This search finds the strain along [110] under uniaxial stress for which CeO2 (fluorite) reaches a volume per atom of 13.634 Å³, with a tolerance of 0.007 Å³. Runs use PET-OMat-S in UPET. The available settings are limited to 0, +0.8, +1.6 and +2.4 %. No other values can be run.

The first run, at 0 %, gives 13.588 Å³. The current value is too low, and stretching a crystal usually gives it more volume. The search therefore moves to +0.8 %. The result there is 13.621 Å³.

Continuing in the same direction to +1.6 % gives 13.655 Å³. Look at +0.8 % and +1.6 %. No other setting lies between them. The target of 13.634 Å³ falls between their results. But both results miss the tolerance. So the search ends with +0.8 % as the closest, at 13.621 Å³. Drawing a straight line between the two results gives about +1.11 %.